### Biaxial strain in the (001) plane as a means of setting the density of states near the Fermi level of Ir (fcc)

The aim here is to find the biaxial strain in the (001) plane for which Ir (fcc) has a density of states near the Fermi level of 0.895 states/eV per atom, within 0.005 states/eV per atom, using WC calculations in FLEUR MaX-R8.1. The geometries were taken from a preceding relaxation with PBEsol. Runs are limited to -1.5, 0, +1.5 and +3 %, and no intermediate settings are available.

Starting at -1.5 %, we obtain 0.874 states/eV per atom. A value that is too low at the outermost setting leaves only one direction for the search. The next run therefore used 0 %, and the value obtained was 0.895 states/eV per atom. This meets the target: at 0 % the value is 0.895 states/eV per atom, after two runs in total.